## Screening crystals that contain tantalum for a target elastic constant C12

Which of the 14 crystals that contain tantalum has an elastic constant C12 of 112.46 GPa, to within 6.00 GPa? The elastic constant C12 is calculated for one candidate at a time with PET-MAD-S 1.6 in UPET.

For reference, the table below lists the formation energy of every candidate, taken from earlier calculations.

```
candidate   structure  formation energy (eV/atom)
TaW6           I4/mmm                      -0.037
TaWGe            P3m1                       0.251
TaNbN2         P4/mmm                      -1.064
TaNb3WC5          R3m                      -0.526
TaAl5          P6_322                      -0.206
TaVSi            P3m1                       0.045
TaN         NiAs type                      -1.078
Ta3C2        P6_3/mmc                      -0.442
HfTa2SiC4        P3m1                      -0.204
TaRuN          P4/nmm                      -0.732
HfTa5C6         P-3m1                      -0.806
Hf3TaNb2C6      P-3m1                      -0.937
TaNb2Mo3       P4/mmm                      -0.135
TiTaN2          P-6m2                      -1.641
```

In earlier results for crystals that contain tantalum, crystals whose formation energy is higher mostly have an elastic constant C12 that is lower. This trend steers the search.

1. We begin with TaNb3WC5, which gives 161.10 GPa.
2. The result lies above the target. We therefore move to a higher formation energy and try TaNb2Mo3 (-0.135 eV/atom), which gives 98.92 GPa.
3. Linear estimate for the formation energy at the target: about -0.220 eV/atom. Nearest remaining candidate: TaAl5, at -0.206 eV/atom, giving 73.47 GPa.
4. Against the rule of thumb, TaAl5 takes the value further from the target. Clearly the formation energy is not all that matters, and the search goes on. As the value falls short of the target, a crystal with a lower formation energy is chosen next. This is Ta3C2, at -0.442 eV/atom, and the result is 111.88 GPa.

The value is close enough to 112.46 GPa, so this is the crystal required.